For Ir3RuO8 (R-3), the biaxial strain in the (0001) plane is sought at which its density comes to 11.60 g/cm³, within 0.02 g/cm³, by means of PBE calculations performed with VASP. Calculations are available only at -2.4, -1.6, -0.8 and 0 %, so the answer can be given only in terms of these settings.

The first setting tried is 0 %, which gives 11.25 g/cm³.

The present value is too low. Given that stretching a crystal usually lowers its density, the appropriate step is towards -1.6 %, and the run at that setting returned 11.49 g/cm³.

Drawing a straight line through the two most recent runs places the target at roughly -2.33 %, so the next run is made at the nearest available setting, -2.4 %, and gives 11.61 g/cm³.

The result is thus within the tolerance, which concludes the search after three runs.